The aim of this numerical experiment is to find, among 15 films that contain sulfur, one whose ionisation energy is 4.25 eV within 0.10 eV. The ionisation energy is calculated with PBE in SIESTA 5.4.2, one candidate at a time. Values of the mean nearest-neighbour distance from earlier calculations are available for all candidates and are listed below.

```
candidate	crystal structure	film	mean nearest-neighbour distance (Å)
Mg2BeHgS4(110)	–	11 Å, Be at the surface	2.47
PtTeS(11-20)	P3m1	3.8 Å	2.35
Pb2SeS(11-20)	R-3m	4.3 Å	2.80
ZnCdSeS(11-20)	P3m1	4.1 Å	2.39
PbSnS2(10-10)	R-3m	6.0 Å	2.69
Bi2SO2(101)	I4/mmm	3.7 Å	2.32
MgZnHgS3(11-20)	P3m1	7.9 Å	2.40
KCrS2(11-20)	R-3m	7.2 Å	2.54
Zn4Se3S(10-10)	–	14 Å, S at the surface	2.40
CaS(001)	rock salt	8.5 Å	2.83
LiCuS(11-20)	P6_3/mmc	5.8 Å	2.31
TiSnS4(110)	Imma	10.2 Å	2.41
Na2S(110)	antifluorite	13.9 Å	2.81
CdZnS2(11-20)	R3m	11.8 Å	2.39
NaS(10-10)	P-62m	4.4 Å	2.45
```

Among films that contain sulfur, a larger mean nearest-neighbour distance has in earlier results mostly gone together with a lower ionisation energy. The search uses this to decide which candidate to try.

The first candidate is Mg2BeHgS4(110), for which the ionisation energy comes out as 5.16 eV. To bring the value down toward the target, a crystal with a larger mean nearest-neighbour distance is chosen next: PbSnS2(10-10), at 2.69 Å, which gives 4.33 eV. With this value inside the tolerance, the crystal sought has been found, and the search ends after two runs.